At which thickness of a film with (11-20) faces does the electron affinity of GaAlN2 (P3m1) come to 3.623 eV? The tolerance is 0.009 eV. Runs are done with PBEsol in SIESTA. Relaxation of the structures preceded these runs and used PBE. Calculations can be done for 4.8, 6.3, 7.9 and 9.5 Å and for no other settings.

Run 1, at 9.5 Å: 3.550 eV. An extreme setting was used for the first run. The value it gave was too low. The search can only move one way from there. 6.3 Å came next. It gave 3.642 eV. Bracketed by 6.3 Å and 9.5 Å. Next setting: 7.9 Å, in between. Value: 3.619 eV. The value is within the tolerance. The target was 3.623 eV. Runs made: three runs.